At which strain along [010] under uniaxial stress does the minimum direct gap of Al2Ga3InN6 (Pm) come to 1.934 eV, within 0.005 eV? Calculations with r2SCAN in VASP are used to answer this. The available settings were limited to -1, 0, +1 and +2 %.

Starting at 0 %, the calculation gives 1.889 eV. The result lies below the target. To find out which way to move, the next run is made at −1 %, which gives 1.853 eV.

Drawing a straight line through the last two results puts the target at about +1.2 %. Of the available settings, +1 % is nearest, and it gives 1.920 eV. Further along in the same direction, the run at +2 % gives 1.945 eV. None of the settings meets the tolerance. The results for +1 % and +2 %, which are neighbours, lie on either side of 1.934 eV. Closest is +2 % with 1.945 eV, and linear interpolation between the two places the target near +1.6 %.